Using PBE in CP2K 2026.2, I searched for the pressure at which the calculated band gap of LaSc2BiO6 (P3m1) equals 1.703 eV to within 0.020 eV. Calculations can be carried out only at the following settings: 0, 2.5, 5 and 7.5 GPa.

My first run used 7.5 GPa and gave a value of 2.023 eV. Starting from an extreme setting gave a value that was too high. With every remaining setting on one side, 2.5 GPa was tried next, and the result was 1.837 eV. A linear estimate from the last two runs places the target near -1.1 GPa. I therefore ran at 0 GPa, the closest setting available, and obtained 1.713 eV. The result agrees with the target within the tolerance, and the search was complete after three runs.

All runs described above are collected below in the order in which they were made.

```
pressure (GPa),band gap (eV)
7.5,2.023
2.5,1.837
0,1.713
```